The biaxial strain in the (100) plane required for CsNbWO6 (Imma) to have an effective electron mass of 0.748 mₑ, within a tolerance of 0.004 mₑ, is found through a series of PBE calculations in the unnamed plane-wave code. Calculations are available only at the settings 0, +1.5, +3 and +4.5 %.

The opening run is made at +1.5 % and gives 0.807 mₑ. The value is above the target, but one result cannot show how the setting should change. A second run at +3 % gives 0.823 mₑ. The last step moved in the wrong direction, so the next run is made on the other side, at 0 %. It gives 0.746 mₑ. The target of 0.748 mₑ is thereby met within the tolerance, and the search ends after three runs. The runs, interpolated, indicate that 0.748 mₑ is met exactly at about +0.05 %.